# Matching a wanted longitudinal speed of sound among crystals of space group Pmmm that contain silicon

Candidate by candidate, MACE-MPA-0 calculations in MACE test 13 crystals of space group Pmmm that contain silicon for a longitudinal speed of sound within 0.1 km/s of 5.2 km/s. From earlier calculations, the mean nearest-neighbour distance of each candidate is known. The values are as follows.

| candidate | mean nearest-neighbour distance (Å) |
|---|---|
| SiGe2SnO8 | 1.887 |
| HfWSiGe | 2.632 |
| NiPd3Si8 | 2.428 |
| HfTaSi2 | 2.648 |
| SiGeSnPbO8 | 1.931 |
| Hf2SiGeO8 | 1.926 |
| HfSiGeSnO8 | 1.941 |
| ZrTaSi2 | 2.656 |
| Ti3NbSi2Ge2 | 2.611 |
| SnSiO4 | 1.893 |
| ZrHfSiSnO8 | 1.979 |
| CoNiSiGe | 2.442 |
| ZrTaSiGe | 2.675 |

The search draws on a trend in earlier results for crystals of space group Pmmm that contain silicon. Those with a larger mean nearest-neighbour distance mostly show a lower longitudinal speed of sound. The search starts with ZrTaSiGe. Its longitudinal speed of sound is 5.0 km/s. To raise the value, we try Ti3NbSi2Ge2, with a mean nearest-neighbour distance of 2.611 Å, which is smaller. It returns 5.9 km/s. The last two results, joined by a straight line, suggest a mean nearest-neighbour distance of about 2.661 Å. Among those left, ZrTaSi2 (2.656 Å) fits best. Its result is 5.2 km/s. The result meets the target of 5.2 km/s, so this crystal is the answer.